The density of states near the Fermi level across films that contain zirconium and the search for a match

Our target is a density of states near the Fermi level of 1.183 states/eV per atom, within 0.020 states/eV per atom, among 9 films that contain zirconium. Candidates are calculated one at a time with PBE in VASP 6.6.1.

The mean nearest-neighbour distance of each candidate is known from earlier calculations and is listed below.

```
candidate       crystal structure    film  mean nearest-neighbour distance (Å)
Zr2HfN3(110)               I4/mmm   6.9 Å                                2.212
ZrTiSi2(100)               Pmn2_1   7.5 Å                                2.506
SrZrGaSb(010)                Amm2   6.3 Å                                2.814
Zr3CN2(001)                I4/mmm   7.0 Å                                2.263
Zr2NbN3(10-10)              P-3m1   8.4 Å                                2.131
ZrVSi(100)                 P4/nmm  11.1 Å                                2.588
ZrN(110)                rock salt   9.7 Å                                2.219
Zr2HfCN2(001)                Immm   9.8 Å                                2.225
ZrTiN2(100)                  Pmmn   7.7 Å                                2.074
```

Among films that contain zirconium, a larger mean nearest-neighbour distance has mostly gone together with a higher density of states near the Fermi level in earlier results. This trend guides which candidate we try next.

We begin with Zr2NbN3(10-10), whose density of states near the Fermi level comes out at 0.586 states/eV per atom. The result falls short of the target, which points to a larger mean nearest-neighbour distance. We therefore take ZrVSi(100) (2.588 Å) and obtain 0.752 states/eV per atom. The value lies below the target, so we move to SrZrGaSb(010), whose larger mean nearest-neighbour distance of 2.814 Å should help. It gives 1.183 states/eV per atom. That result lies within the tolerance, which makes this crystal the one sought. The search took three runs in total.